The candidates are 11 crystals of space group I-4, and the target is a band gap of 4.1 eV, within 0.2 eV. Calculations with PBE in VASP treat them one at a time. The calculations rest on structures relaxed earlier with PBEsol.

For all candidates, the mean atomic mass is available beforehand:

```
candidate	mean atomic mass (u)
Al2GaInN4	36.82
Li2GePbSe4	76.20
MgZnHg2Te4	125.16
SiGe5N8	35.95
Zr5SiN8	42.59
Al4AsP3O16	22.16
MgAg2SiTe4	97.32
ZnGa2Se4	74.39
ScInCu2S4	51.89
Zn4SiSnO8	38.31
CsAs4F13	37.75
```

Within crystals of space group I-4, those with a higher mean atomic mass have mostly shown a smaller band gap in earlier results, and the selection follows this rule. The first candidate is Zr5SiN8, with a band gap of 1.6 eV. The next candidate, Al4AsP3O16, has a lower mean atomic mass of 22.16 u, chosen because the last result was too low. Its result is 5.0 eV. From a linear estimate, the target should correspond to a mean atomic mass of about 27.57 u. Next is SiGe5N8, whose mean atomic mass of 35.95 u is nearest to that, giving 2.1 eV. The results so far, read with the rule that directed the search, narrow the mean atomic mass of the wanted crystal to the range from 22.16 u to 35.95 u. No candidate not yet computed falls within it, so the search ends here after three runs. The best approach to the target of 4.1 eV was 5.0 eV, obtained for Al4AsP3O16.